Required strain along [001] under uniaxial stress for a target transverse strain in NbVNi6 (C2/m)

The transverse strain of NbVNi6 (C2/m) depends on the strain along [001] under uniaxial stress. Target: −0.42 %, tolerance 0.07 %. Each run is a vdW-DF-C09 calculation in SIESTA. The calculations cover -2, -1, +1 and +2 %. No other settings are available.

At −1 %, the first calculation gives 0.36 %. The last result was too high. The next step follows because a crystal that is stretched in one direction usually shrinks across it. It is +1 %, which gives −0.38 %. That meets the target of −0.42 % within the tolerance. No further runs are needed.